Solving for the biaxial strain in the (0001) plane at which Si3Ge (R3m) reaches a target minimum direct gap

The target is a minimum direct gap of 0.663 eV for Si3Ge (R3m), within 0.050 eV. The setting to vary is the biaxial strain in the (0001) plane. Each run uses r2SCAN in VASP 6.6.1. All structures had been relaxed with PBE before this step. The search is limited to the settings 0, +1.5, +3 and +4.5 %.

The first run is at 0 %. It gives 1.340 eV. An extreme setting was tried first. The value there is too high. Only one direction is left open. Setting +3 % is run next. It yields 0.637 eV. This matches the target of 0.663 eV within the tolerance. The search ends after two runs.